This section seeks the biaxial strain in the (001) plane that brings the density of KMgF3 (cubic perovskite) to 3.04 g/cm³, within 0.01 g/cm³. The calculations are done with PBEsol in GPAW 26.7.0. Within this work, runs are possible at 0, +0.8, +1.6 and +2.4 % and at no other settings.

The first run, at 0 %, gives 3.14 g/cm³.

It is known that stretching a crystal usually lowers its density. With the present value too high, the next run therefore uses +0.8 %, which yields 3.11 g/cm³.

A straight line through the last two runs reaches the target at about +2.67 %. The nearest available setting is +2.4 %, and it gives 3.04 g/cm³.

Here the tolerance is met, and the search stops after three runs in total.